Which biaxial strain in its plane gives ZnSnBr6 (single layer) an ionisation energy of 7.525 eV, to within 0.008 eV? Runs with r2SCAN in VASP 6.6.1 settle the question. The crystal structures were relaxed with PBEsol before these calculations. Only the settings 0, +1, +2 and +4 % are available for runs.

The search begins at 0 %, which gives 7.431 eV. The first value is too low, and the setting behind it already lies at the edge of the range. The remaining candidates all lie on one side, and +1 % comes next. It yields 7.483 eV. Drawing a straight line through the last two results puts the target near +1.8 %. The run at +2 %, the nearest setting, gives 7.523 eV. This lies within the tolerance, so the search stops.